### Matching a wanted mean nearest-neighbour distance for Rb (bcc) by adjusting the share of Rb replaced by W

Find the share of Rb replaced by W for which the mean nearest-neighbour distance of Rb (bcc) is 3.03 Å, to within 0.06 Å. The mean nearest-neighbour distance comes from PBEsol calculations in Quantum ESPRESSO. The available settings are 0, 25, 50, 75 and 100 %. There are no runs at any other setting.

We start at 25 %. That gives 3.74 Å.

Too high, and one run alone gives no direction. At 50 % the result is 3.13 Å.

Closer, but not there yet. Further in the same direction, at 100 %, we get 2.73 Å.

Between 50 % and 100 % the result crosses the target. So 75 % next, giving 2.85 Å.

So the target of 3.03 Å is bracketed by the neighbours 50 % and 75 %, yet both fall outside the tolerance. That ends the search with no setting found. 50 % is closest, giving 3.13 Å. On a straight line between the two, the target would sit at about 59 %.

The table below repeats each run from the text above, in chronological order.

| share replaced (%) | mean nearest-neighbour distance (Å) |
|---|---|
| 25 | 3.74 |
| 50 | 3.13 |
| 100 | 2.73 |
| 75 | 2.85 |